Finding the biaxial strain in the (001) plane at which CrMo7N8 (Pmm2) reaches a target volume per atom

This search varies the biaxial strain in the (001) plane for CrMo7N8 (Pmm2) until its volume per atom comes within 0.020 Å³ of 9.604 Å³. Each run uses MACE-MPA-0 in MACE. Runs are possible only at -1.2, 0, +1.2 and +2.4 %.

A run at 0 % opens the search with 9.750 Å³.
The current result is too high. It is known that stretching a crystal usually gives it more volume. This points to -1.2 %, which gives 9.612 Å³.
This meets the target of 9.604 Å³ within the tolerance, and the search stops.